**Adjusting the pressure to reach a wanted volume per atom in TiAlBi2O6 (P4/mmm)**

The task is to find the pressure that brings the volume per atom of TiAlBi2O6 (P4/mmm) to 11.44 Å³, within 0.03 Å³. Each run is a calculation with PBE in Quantum ESPRESSO. The calculations are limited to the settings 0, 3, 6 and 9 GPa.

Start with a run at 0 GPa. This gives 11.79 Å³. Physics helps here: pressure lowers the volume per atom. The current value is too high. So we move to 3 GPa. Its result is 11.60 Å³. A straight line through the last two runs reaches the target at about 5.5 GPa. The nearest available setting is 6 GPa. It gives 11.43 Å³. That is close enough to 11.44 Å³. No further run is needed.